### Searching among crystals that contain antimony for a given mean nearest-neighbour distance

The question was which of 15 crystals that contain antimony would reach a mean nearest-neighbour distance of 2.07 Å, to within 0.04 Å. To answer it, the mean nearest-neighbour distance was calculated for one candidate after another with SevenNet-l3i5, using SevenNet. For all candidates, the mean atomic mass was already available, as shown in the table.

```
candidate              mean atomic mass (u)
Ga3SbAs2 (I-4m2)                       80.1
HfTiSbP (P6_3mc)                       94.8
GeSb2S4 (R-3m)                         63.5
In2SbAs (P-6m2)                       106.6
Ca2FeSbO6 (P2_1/m)                     35.4
Al3SbAs2 (C222)                        58.8
Al2In3Sb3As2 (Imm2)                    91.4
Cs3K2AgSb2 (R-3m)                     103.5
Al4Sb2AsP (R3m)                        57.2
In4SbAs3 (Cmmm)                       100.7
In4SbP3 (Amm2)                         84.2
TaNb3Ge4Sb2As2 (I4mm)                  95.3
MgSb2O6 (P4_2/mnm)                     40.4
SrPbSb4O12 (P-31m)                     54.1
CsLaSb2O7 (P4/mmm)                     57.0
```

Earlier results showed a trend for crystals that contain antimony: those with a higher mean atomic mass mostly had a larger mean nearest-neighbour distance. This guided which candidate was tried. I started with Al2In3Sb3As2, which gave 2.69 Å. Because the result was too high, the search turned to a lower mean atomic mass. SrPbSb4O12, with a mean atomic mass of 54.1 u, gave 2.09 Å. Since this was close enough to 2.07 Å, this crystal was the one looked for and the search ended after two runs.